The question was what strain along [0001] under uniaxial stress brings the band gap of Pb2SeS (R-3m) to 0.287 eV, give or take 0.020 eV. I searched for the answer with AM05 in SIESTA 5.4.2. The atomic positions and cells were taken from a prior PBE relaxation. Of all the settings, only 0, +1.5, +3 and +4.5 % are open to me for runs.

At +1.5 %, the first result was 0.380 eV. That is too high, and from one run I couldn't tell which way to go, so I tried +3 % next. It gave 0.279 eV. Close enough to the target, so I stopped here.